### Finding the strain along [0001] under uniaxial stress that gives Gd2C (R-3m) a chosen Fermi velocity

My aim was to find the strain along [0001] under uniaxial stress for which the Fermi velocity of Gd2C (R-3m) comes to 3.316 ×10⁵ m/s with an accuracy of 0.004 ×10⁵ m/s. I did this with r2SCAN in the unnamed plane-wave code. I could only run the calculations at -3, -2, -1 and 0 %.

The first calculation was at 0 %, and the result was 3.428 ×10⁵ m/s. I began with the extreme setting, but the value it gave was too high. All remaining settings lay on one side of it. With -2 % I obtained 3.323 ×10⁵ m/s. Since the change was in the right direction but too small, I continued to -3 % and got 3.305 ×10⁵ m/s. My search ended without a suitable setting. The target of 3.316 ×10⁵ m/s falls between the results of -3 % and -2 %, and since these are neighbours, there is nothing in between to try. The closest result is 3.323 ×10⁵ m/s, for -2 %. Interpolating linearly, I would expect the target at about -2.4 %.

All of the runs from this section are summarised below in the order they were made.

| strain (%) | mean Fermi velocity (×10⁵ m/s) |
|---|---|
| 0 | 3.428 |
| -2 | 3.323 |
| -3 | 3.305 |